The search covers 15 crystals that contain silicon, looking for a density of 6.55 g/cm³ with a tolerance of 0.20 g/cm³. Each candidate is calculated separately with PBEsol in GPAW.

Known values of mean atomic mass for the candidates are as follows.

```
candidate             mean atomic mass (u)
VRuSi (half-Heusler)                    60
Si2SnCO8 (C2)                           26
SrTiRu6Si4 (P6/mmm)                     71
Ti3Ni3Si2Ge (P-6)                       50
SiGe2C (R3m)                            46
SiGe10Pb (P1)                           80
CoNi2Si6 (Immm)                         38
Cs2SiSe3 (C2/m)                         88
CoSi (P6/mmm)                           44
ZrHfSiSe6 (P3m1)                        86
Hf3SiGe2N8 (Pm)                         59
TiMoSi (P-62m)                          57
Si2Ge3SnN8 (C2)                         36
NbCo6Si2Ge4 (P-6m2)                     61
PdIr5SiGe2 (Amm2)                      138
```

The choice is guided by earlier results for crystals that contain silicon: in these, a higher mean atomic mass mostly comes with a higher density.

The first candidate is NbCo6Si2Ge4, with a density of 8.28 g/cm³. The next candidate, CoSi, has a lower mean atomic mass of 44 u, chosen because the last result was too high. Its result is 5.87 g/cm³. Joining the last two points by a straight line gives about 49 u as the mean atomic mass for the target. Among those left, Ti3Ni3Si2Ge at 50 u is nearest, with a result of 6.34 g/cm³. The next candidate, TiMoSi, has a higher mean atomic mass of 57 u, chosen because the last result was too low. Its result is 6.45 g/cm³. With this result the crystal sought is found, and no further candidates are examined.